**Exercise: setting the lattice parameter c of TiSiO4 (Cmmm) by changing the share of O replaced by F**

The goal is to find the share of O replaced by F that brings the lattice parameter c of TiSiO4 (Cmmm) to 2.814 Å, with a tolerance of 0.002 Å. Each run is a PBE calculation in Quantum ESPRESSO. In this exercise, calculations are limited to 0, 6.25, 12.5 and 25 %.

Starting at 12.5 %, we obtain 2.817 Å. This value is above the target. With only one point, the direction is not yet clear, so we try 25 % next and get 2.842 Å.

That moved away from the target. We therefore turn around and try 6.25 %, which gives 2.813 Å. This meets the target: at 6.25 % the result is 2.813 Å, after three runs in total.